Which strain along [001] under uniaxial stress gives Mo3Sb7 (Im-3m) the wanted density

At which strain along [001] under uniaxial stress does Mo3Sb7 (Im-3m) have a density of 8.474 g/cm³, within 0.006 g/cm³? The calculations below, done with r2SCAN in VASP, answer this. The setup allows runs at -2, -1, 0, +1 and +2 % and at no other settings.

I started at 0 %, which gives 8.507 g/cm³.

The value so far is too high. Since stretching a crystal usually lowers its density, the next run was +1 %, which gave 8.478 g/cm³.

This lies within the tolerance of the target, which ends the search.